The aim here is to find the pressure that gives Nb4P2O (P-6m2) a density of 6.79 g/cm³ within 0.01 g/cm³. All calculations were done with optB88-vdW in SIESTA 5.4.2. Only 0, 2, 4 and 8 GPa can be used as settings.

The first run, at 0 GPa, gives 6.65 g/cm³. The value so far is too low. Since pressure raises the density, I moved to 4 GPa, which gave 6.79 g/cm³. This is within the tolerance of the target, so I stopped the search here.